Searching crystals that contain magnesium for a given shear modulus

One of 12 crystals that contain magnesium is to be found whose shear modulus is 14.3 GPa, to within 3.0 GPa. PBEsol calculations in the unnamed code treat one candidate at a time.

Earlier calculations give the volume per atom of each candidate:

```
candidate  structure  volume per atom (Å³)
MgF2            Pbcn                  10.8
Mg2Cd3S5       I-4m2                  23.8
MgGaInTe4        I-4                  32.7
Mg4BeSe5         I-4                  24.0
Mg2TiO4       spinel                  10.5
MgNb2O6         C2/m                  12.3
MgNiO3           R-3                   9.3
La2MgHfO6         R3                  12.9
K2MgZnF6       Fm-3m                  13.0
MgSe       rock salt                  20.2
MgPd2Pt5      I4/mmm                  14.8
Mg3SnO         Pm-3m                  16.4
```

In earlier results for crystals that contain magnesium, volumes per atom and shear moduli mostly move in opposite directions. A larger volume per atom thus suggests a lower shear modulus. Starting with Mg3SnO, the calculation gives 49.3 GPa. The result is above the target. A larger volume per atom is needed, so Mg4BeSe5 (24.0 Å³) comes next and gives 19.2 GPa. Since the value is too high, the next candidate has a larger volume per atom: MgGaInTe4, with 32.7 Å³. Result: 15.1 GPa. The search is over: this is the crystal sought. Total: three runs.